Mg3ZnO4 (Pm-3m): in-plane stress controlled by biaxial strain in the (001) plane

Which biaxial strain in the (001) plane gives Mg3ZnO4 (Pm-3m) an in-plane stress of -2.9 GPa, to within 0.6 GPa? SCAN runs in VASP settle this. Only the settings -1.6, -0.8, +0.8 and +1.6 % are available for runs.

At -1.6 % the first run gives -6.0 GPa. The result so far is too low. As more stretching needs more tensile stress, the search moves to +0.8 %, which yields 2.6 GPa.

A straight line through the last two runs reaches the target at about -0.73 %. The nearest available setting is -0.8 %, which gives -2.8 GPa. The target -2.9 GPa is met within the tolerance, and the search ends.